For Fe2S3 (R-3c), the strain along [0001] under uniaxial stress is sought at which the transverse strain equals -0.62 %, within 0.07 %. Calculations with r2SCAN, carried out in GPAW 26.7.0, provide the answer. It should be understood that results can be obtained solely at -3, -1.5, +1.5 and +3 %.

The initial run is made at -1.5 %. It gives 0.34 %. The value obtained so far is too high. Since a crystal that is stretched in one direction usually shrinks across it, the next run is made at +1.5 %, which gives -0.32 %. According to a straight line through the last two points, the target lies at about +2.9 %. Of the available settings, +3 % is nearest. It yields -0.64 %. This result agrees with the target of -0.62 % within the tolerance, and the search ends after three runs.